Among 13 crystals that contain hafnium, we searched for one with a volume per atom of 10.554 Å³ to within 0.500 Å³. Each candidate was calculated in turn with r2SCAN+D3(BJ) as implemented in the unnamed code.

For all candidates, the mean atomic mass is known in advance, as listed below.

| candidate | structure | mean atomic mass (u) |
|---|---|---|
| HfSiSe4 | I4_1/amd | 87.1 |
| HfTi3O8 | Immm | 37.5 |
| ZrHf3TeSe3S4 | Cm | 93.3 |
| HfTaSi2O8 | C2/m | 45.3 |
| HfCdO3 | R-3 | 67.8 |
| Sr2HfSnO6 | I4/m | 56.8 |
| ZrHfTi2S8 | P-1 | 51.8 |
| Zr3HfS8 | P-4m2 | 59.1 |
| ZrHf2TiO8 | C222 | 52.0 |
| HfWS4 | P-6m2 | 81.8 |
| HfTeSe | C2/m | 128.4 |
| ZrHfSe2S2 | P3m1 | 82.0 |
| KHf2BiO6 | C2/m | 70.1 |

Among crystals that contain hafnium, a higher mean atomic mass mostly goes with a larger volume per atom, according to earlier results. We use this to guide the search. The first candidate was ZrHfSe2S2, with a volume per atom of 23.950 Å³. Since the value was above the target, we chose a crystal with a lower mean atomic mass. The choice was HfTi3O8, at 37.5 u, which gave 10.855 Å³. It is therefore the crystal that was looked for. The search required two runs.